At which pressure does the lattice parameter c of Pd3Se2 (R32) come to 7.5138 Å, within 0.0200 Å? I tried to answer this with MACE-MPA-0 calculations in MACE. Only the following settings could be computed: 0, 2.5, 5, 7.5 and 10 GPa.

I began with 7.5 GPa, which gives 7.5768 Å.

So far the value was too high. It is well established that pressure usually shortens the lattice parameters, so the next setting to try was 10 GPa, and it gave 7.5226 Å.

That is close enough to the target of 7.5138 Å, so the search ends after two runs.